### Finding a target change in volume per atom among arsenic-doped crystals that contain phosphorus

I want to find which of 9 arsenic-doped crystals that contain phosphorus has a change in volume per atom of 0.737 %, within 0.020 %. I calculate the change in volume per atom for one candidate at a time with LDA in CP2K. Earlier calculations give the following distances to the site's neighbours for the candidates:

| candidate | crystal structure | defect | mean distance to neighbours (Å) |
|---|---|---|---|
| GaAlP2 | R3m | As-doped, +4.5% biaxial strain in the (0001) plane, cell of 28 atoms | 2.48 |
| Ga3In2P5 | Imm2 | As-doped, cell of 30 atoms | 2.44 |
| AlGa2Sb2P | P3m1 | As-doped, cell of 24 atoms | 2.45 |
| CaCd2P2 | P-3m1 | As-doped, cell of 30 atoms | 2.80 |
| Na4HgP2 | R-3m | As-doped, cell of 28 atoms | 2.46 |
| P | Cmce | As-doped, cell of 24 atoms | 2.36 |
| GaP | zinc blende | As-doped, cell of 32 atoms | 2.41 |
| Ga3P2N | P3m1 | As-doped, cell of 24 atoms | 2.42 |
| AlGa4P5 | R3m | As-doped, cell of 30 atoms | 2.41 |

Among arsenic-doped crystals that contain phosphorus, a larger distance to the site's neighbours has mostly gone with a smaller change in volume per atom in earlier results, so I let that guide the choice. The first candidate is As-doped AlGa2Sb2P, and its change in volume per atom comes out as -1.983 %. That is too low, so next is a crystal with a smaller distance to the site's neighbours: As-doped P, at 2.36 Å. It gives 0.879 %. The result is above the target, so I picked As-doped AlGa4P5, with a larger distance to the site's neighbours of 2.41 Å. Result: 0.747 %. This is within tolerance, so the search ends here after three runs.